Crystals of space group P4_2/mnm that contain oxygen: selection by longitudinal speed of sound

For 8 crystals of space group P4_2/mnm that contain oxygen, the question is which one reaches a longitudinal speed of sound of 7.31 km/s within 0.10 km/s. One candidate after another is calculated with CHGNet 0.3.0, using the chgnet package. For all candidates, the mean atomic mass is known already, as listed here.

```
candidate  mean atomic mass (u)
Al2MoO6                   27.32
GeO2                      34.88
SnO2                      50.24
SiO2                      20.03
HfO2                      70.16
In2MoO6                   46.84
TiO2                      26.62
Ga2MoO6                   36.82
```

Previous results show a trend within crystals of space group P4_2/mnm that contain oxygen: a higher mean atomic mass mostly goes with a lower longitudinal speed of sound. The search uses this to choose.

The search starts with Al2MoO6, whose longitudinal speed of sound is found to be 8.06 km/s.

This is too high, so a crystal with a higher mean atomic mass comes next: GeO2, whose mean atomic mass is 34.88 u. It gives 7.30 km/s.

With this value inside the tolerance, the search is complete after two runs.